The target is a volume per atom of 21.2 Å³, within 0.9 Å³, among 11 crystals that contain scandium. Each candidate's volume per atom is calculated in turn with rev-vdW-DF2 in CP2K 2026.2.

The candidates and their known mean atomic masses are as follows.

| candidate | structure | mean atomic mass (u) |
|---|---|---|
| ScBr2 | fluorite | 68 |
| ScGeSnSbSe5 | P3m1 | 84 |
| ScGaN2 | R-3m | 36 |
| ScAlO3 | R3m | 24 |
| ScInPI | P4mm | 79 |
| ScAg | CsCl type | 76 |
| ScI2 | fluorite | 100 |
| YSc2N3 | Immm | 37 |
| ScCl2 | fluorite | 39 |
| Cs2ScTlCl6 | P4/mmm | 73 |
| ScGeBiTe4 | R3m | 120 |

Earlier results for crystals that contain scandium point to a rule that holds for most of them: a higher mean atomic mass goes with a larger volume per atom. The candidates were picked on that basis.

For ScBr2, the first candidate, the result is 25.7 Å³.

Since the value is too high, the next choice is ScCl2, whose mean atomic mass is lower at 39 u. The result is 21.1 Å³.

This is the crystal I was looking for, so the search ends here.